The question here is which of 13 crystals that contain zirconium has a maximum zone-centre phonon frequency without LO shift of 235 cm⁻¹, to within 20 cm⁻¹. We calculate the maximum zone-centre phonon frequency without LO shift for one candidate at a time with LDA in the unnamed code. Earlier calculations give the following volumes per atom for the candidates.

```
candidate	volume per atom (Å³)
ZrRuSiN (R3m)	13.67
ZrTaSiN (R3m)	14.11
ZrHfC (Pmn2_1)	15.99
ZrNbSiN (R3m)	14.18
Zr5Si2C3 (R-3m)	14.95
ZrO2 (P4_2/nmc)	10.78
Sr2ZrHfO6 (I4/m)	13.22
ZrHfO4 (P-4m2)	10.71
Zr3GeO8 (P4/mmm)	10.23
ZrHfAs3Se (P4mm)	18.35
CaZr2PbO6 (P4/mmm)	13.63
ZrHfS4 (P-4m2)	19.45
ZrGeTe (P4/nmm)	20.59
```

Earlier results for crystals that contain zirconium show that those with a larger volume per atom mostly have a lower maximum zone-centre phonon frequency without LO shift, which guides the choice.

A first calculation, for Sr2ZrHfO6, yields a maximum zone-centre phonon frequency without LO shift of 827 cm⁻¹.

The result is too high. Choosing a larger volume per atom, we take ZrGeTe, whose volume per atom is 20.59 Å³, and get 243 cm⁻¹.

This is the crystal in question, found after two runs.